We determine the pressure at which the band gap of ScTaO4 (Pc) reaches 3.583 eV, within 0.030 eV, using vdW-DF-C09 calculations in SIESTA 5.4.2. Calculations are available only at 0, 3, 6 and 12 GPa.

Starting at 0 GPa, we obtain 3.064 eV. Starting from an extreme setting, the first run fell short of the target. With one side of the range excluded, 3 GPa was chosen next and gave 3.218 eV. Drawing a straight line through the last two results gives about 10.1 GPa for the target. At 12 GPa, the nearest setting available, the result is 3.568 eV. The target of 3.583 eV is thus met within the tolerance, and the search stops here.

The table below lists every run described above, in chronological order.

```
pressure (GPa)  band gap (eV)
0                       3.064
3                       3.218
12                      3.568
```